In this example we want to find the biaxial strain in the (001) plane at which the density of Sr2ZrHfO6 (P2_1/c) comes to 6.41 g/cm³, within 0.01 g/cm³. We answer this with calculations using r2SCAN in VASP 6.6.1. Only 0, +0.8, +1.6 and +2.4 % are available as settings for the runs, and any answer must be chosen from among them.

Our first calculation, at 0 %, yields 6.53 g/cm³.

With a value that is too high, we can use what physics tells us to pick the next setting. In this case stretching a crystal usually lowers its density, which points toward +1.6 %, and that setting gives 6.41 g/cm³. With 6.41 g/cm³ at +1.6 %, we have reached the target of 6.41 g/cm³. The search took two runs.